The target was a minimum direct gap of 3.03 eV, with a tolerance of 0.10 eV, and the candidates were 12 crystals of three elements. Each run used r2SCAN in VASP and covered a single candidate. Before these calculations, the crystal structures had been relaxed with PBE.

We already had the mean atomic mass for all candidates, as shown in the table.

```
candidate,structure,mean atomic mass (u)
Mg3CdO4,Cm,31.17
YFeO3,R-3c,38.55
Ga5As3P2,R3m,63.53
La2Se2S,P-6m2,93.56
Cd2SeS,C2/m,83.96
MgNb2O6,P-42_1m,34.01
Cu5Br4Cl,I4/mmm,67.28
NbBiTe5,Pm,134.27
YAlO3,C2/m,32.78
Sc3InN4,R-3m,38.21
Si2SnO6,C222,30.10
LuYO3,I4/mcm,62.37
```

Earlier data on crystals of three elements showed a higher mean atomic mass mostly paired with a smaller minimum direct gap. The next candidate was chosen with this in mind.

1. The search started with YAlO3. Its minimum direct gap was 4.55 eV.
2. Being too high, the result led to the choice of Cu5Br4Cl, a crystal with a higher mean atomic mass of 67.28 u, which yielded 1.53 eV.
3. Treating the last two results as lying on a straight line suggested a mean atomic mass of about 50.14 u, so YFeO3, with 38.55 u, was calculated next, yielding 1.66 eV.
4. The value lay below the target, so the search moved to a lower mean atomic mass. For MgNb2O6, with 34.01 u, the calculation gave 2.98 eV.

This crystal met the target within the tolerance, and the search ended after four runs.